This search looks for the biaxial strain in the (010) plane at which the band gap of TaNbO5 (Pmn2_1) equals 4.093 eV, to within 0.020 eV. All runs are done with HSE06@PBE in GPAW. Before these calculations, the structures had been relaxed with PBEsol. The available settings are -1.5, -0.75, 0, +0.75 and +1.5 %, and no others can be run.

The search starts at 0 %. The result is 3.993 eV.

The result is too low, but a single run does not show the direction. The next run, at -1.5 %, gives 4.222 eV.

By a linear estimate from the last two runs, the target lies at about -0.66 %. The next run uses the nearest setting, -0.75 %, and gives 4.106 eV.

That lies within the tolerance around the target of 4.093 eV. The search stops here.